## Adjusting the pressure to set the minimum optical phonon frequency of Ba2LaTaO6 (C2/m)

We sought the pressure at which the minimum optical phonon frequency of Ba2LaTaO6 (C2/m) reaches 66.11 cm⁻¹, within 0.80 cm⁻¹, using HSE06 calculations in the unnamed plane-wave code. Runs can be carried out only at 0, 2.5, 5 and 10 GPa, with no intermediate settings.

The first run, at 0 GPa, gives 59.22 cm⁻¹. With the first run placed at one end of the range of settings and its result too low, all remaining candidates lie on a single side. Among them, 5 GPa comes next, and it gives 70.29 cm⁻¹. From a straight line through the last two points, the target should lie at roughly 3.1 GPa. The run at 2.5 GPa, the nearest setting available, yields 66.35 cm⁻¹. This value is within the tolerance, so the search ends after three runs.